### Crystals that contain aluminium: selection by volume per atom

To identify which of 12 crystals that contain aluminium had a volume per atom of 29.0 Å³ within 0.7 Å³, the candidates were calculated individually with MS2 in GPAW 26.7.0.

The mean atomic mass of each candidate was already known and is listed in the following table.

| candidate | structure | mean atomic mass (u) |
|---|---|---|
| AlSiP | P3m1 | 28.68 |
| GaAlP2 | P-4m2 | 39.66 |
| Al2GaInAs3P | Pm | 61.78 |
| AlPd | CsCl type | 66.70 |
| Al2SbAs | P3m1 | 62.66 |
| AlSb | wurtzite | 74.37 |
| GaAlSb2 | P3m1 | 85.06 |
| YScAl2N4 | P4mm | 30.48 |
| Zr3Al3NiCu2 | P-62m | 60.04 |
| LiAl | Fd-3m | 16.96 |
| ScAlN2 | P-4m2 | 24.99 |
| AlGaAg2Te4 | I-4 | 102.86 |

Earlier results for crystals that contain aluminium showed that those with a higher mean atomic mass mostly had a larger volume per atom, and this guided the choice of candidates.

1. Starting with Zr3Al3NiCu2, the calculation gave 16.1 Å³.
2. Being too low, the result led to the choice of AlGaAg2Te4, a crystal with a higher mean atomic mass of 102.86 u, which yielded 29.8 Å³.
3. As the value exceeded the target, the next candidate was GaAlSb2, whose mean atomic mass was lower at 85.06 u. The result was 28.9 Å³.

This crystal satisfied the requirement of 29.0 Å³, and the search closed after three runs.